This study searches among 12 crystals of three elements for one with a density of 5.5 g/cm³, to within 0.3 g/cm³, calculating candidates one by one with SevenNet-0 in SevenNet.

The mean atomic mass is already known for each candidate and is listed in the following table.

```
candidate  structure  mean atomic mass (u)
HfTiN2         P-6m2                    64
Si3Sn3N8          C2                    39
Al6AsP5        P-4m2                    33
AlGa3Sb4        P3m1                    90
BaFe2As2      I4/mmm                    80
YAlN2           C2/m                    36
ReW2Mo          Ama2                   162
MgSiN2           R3m                    20
Zr2CN           C2/c                    52
In2Os2O7       Fd-3m                    66
InNi2Sb        P-6m2                    88
Pd3RuSi8       Pm-3m                    54
```

Among crystals of three elements, a higher mean atomic mass has mostly gone together with a higher density in earlier results, and the search uses this as a guide. The first calculation, for In2Os2O7, yields a density of 9.1 g/cm³. The value is above the target. The next candidate therefore has a lower mean atomic mass: Al6AsP5, at 33 u, gives 2.6 g/cm³. A straight line through the last two results puts the target at a mean atomic mass of about 48 u. Of the crystals left, Zr2CN comes nearest (52 u), and it gives 6.8 g/cm³. A straight line through the last two results puts the target at a mean atomic mass of about 46 u. Of the candidates left, Si3Sn3N8 (39 u) comes nearest, and it gave 5.2 g/cm³. Its result matches the target of 5.5 g/cm³ within the tolerance, so the search stops after four runs with this crystal.